Using LDA in VASP 6.6.1, the pressure was adjusted from run to run to bring the lattice parameter a of Ge3C (P3m1) to 3.4742 Å, within 0.0070 Å. The available settings are limited to 0, 4, 8 and 12 GPa.

The search begins at 0 GPa, which yields 3.5763 Å.

The current value is too high, and pressure usually shortens the lattice parameters. The search therefore continued with 8 GPa, which produced 3.4761 Å.

This meets the target within the tolerance, and the search finished after two runs.